Among 11 crystals of three elements, the aim was to find one whose maximum zone-centre phonon frequency without LO shift is 638 cm⁻¹, give or take 20 cm⁻¹. Each candidate was calculated in turn with PBEsol, using VASP. The mean atomic mass of every candidate is already known and is listed below.

| candidate | structure | mean atomic mass (u) |
|---|---|---|
| Si5PbN8 | R-3m | 32.83 |
| MgSn2Br6 | P-31m | 82.35 |
| AlNiRu2 | F-43m | 71.95 |
| Ni2AuSn | Cmcm | 108.27 |
| NaAgBr2 | R-3m | 72.67 |
| Mg3Te2Se | P-3m1 | 67.85 |
| Sc2AlN3 | I4/mmm | 26.49 |
| ScInO3 | P6_3/mmc | 41.55 |
| MnFe2Co | P4/mmm | 56.39 |
| TaAlC2 | P6_3mc | 57.99 |
| AlGaRu2 | Heusler | 74.71 |

Within crystals of three elements, earlier results point to a lower maximum zone-centre phonon frequency without LO shift for those with a higher mean atomic mass in most cases, so I used that as a guide.

1. I started with Sc2AlN3, which came out at 710 cm⁻¹.
2. Too high, so I moved to a crystal with a higher mean atomic mass, namely Si5PbN8 (32.83 u), which gave 875 cm⁻¹.
3. The value for Si5PbN8 moved away from the target rather than towards it, a sign that the mean atomic mass alone doesn't decide things. Since the result is above the target, I picked MnFe2Co, whose mean atomic mass is higher, at 56.39 u. It came out at 231 cm⁻¹.
4. A straight line through the last two results puts the target at a mean atomic mass of about 41.50 u. Of those left, ScInO3 comes nearest with 41.55 u, and it gave 634 cm⁻¹.

This crystal fits the target, so no further candidates needed checking.